The formation energy across crystals of space group Amm2 and the search for a target value

We have 9 crystals of space group Amm2. We want one with a formation energy of -2.7056 eV/atom, give or take 0.1000 eV/atom. Each candidate is calculated in turn with PBEsol in VASP 6.6.1.

The mean nearest-neighbour distance of every candidate is known from earlier calculations. Here they are.

```
candidate	mean nearest-neighbour distance (Å)
La2NiSi6	2.50
CaZn3O4	1.98
Zr2HfGeO8	1.96
TiTaCo12W2	2.49
K2NaLiTa4O12	2.06
Ba3CdO4	2.45
In5Cu3Sn3Sb	2.73
TiNb2CN2	2.19
Cs2Y2Hg2Se5S	2.80
```

Earlier results on crystals of space group Amm2 help here. Where the mean nearest-neighbour distance is larger, the formation energy is mostly higher. The next candidate is chosen on this basis.

1. We calculate In5Cu3Sn3Sb first. Its formation energy is 0.0291 eV/atom.
2. The last result is too high. So the next candidate has a smaller mean nearest-neighbour distance: Zr2HfGeO8, at 1.96 Å. It gives -3.0110 eV/atom.
3. Drawing a straight line through the last two results gives about 2.04 Å for the mean nearest-neighbour distance. Of those left, K2NaLiTa4O12 (2.06 Å) is nearest: -2.7350 eV/atom.

That crystal meets the target of -2.7056 eV/atom. The search ends after three runs.